Finding the pressure that gives ZnHgS2 (P6_3mc) a chosen band gap

The goal is to find the pressure that gives ZnHgS2 (P6_3mc) a band gap of 0.436 eV, within 0.006 eV. Calculations with PBE in CP2K are used for this. Before these calculations, all structures were relaxed with r2SCAN. The calculations can only be done at 0, 1.5, 3 and 4.5 GPa.

The first calculation is at 3 GPa. The result is 0.470 eV. This is too high. One result is not enough to tell which way to change the setting. I therefore tried 1.5 GPa, which gives 0.432 eV. This is within the tolerance. The search is complete. Interpolation between the runs suggests that 0.436 eV is reached exactly at about 1.66 GPa.